This section concerns the biaxial strain in the (001) plane needed for the in-plane stress of Al5Co2NiCu2 (P4mm) to reach 1.364 GPa, within a tolerance of 0.300 GPa. I ran PBEsol calculations in VASP at successive settings. Calculations can be carried out only at the following settings: -1.5, -0.75, +0.75 and +1.5 %.

I started the search at +1.5 %, which gave 2.883 GPa. The value obtained so far was too high. Since more stretching needs more tensile stress, I chose +0.75 % as the next setting, which gave 1.544 GPa. This is close enough to 1.364 GPa to fall within the tolerance, so no further runs were needed.